In this section, the isotropic strain was sought at which the volume per atom of Be2Si (Fm-3m) reached 12.27 Å³ to within 0.08 Å³. The runs were made with PBEsol in the unnamed code. Calculations could be performed at -1.5, 0, +0.51 and +5.3 %, and at these settings alone.

The value obtained in the first run, at 0 %, was 12.13 Å³.

So far the result had been too low. It is known that a stretched lattice has more volume per atom. The search therefore moved to +0.51 %, and this gave 12.32 Å³.

This lay within the tolerance of the target, and the search ended there after two runs.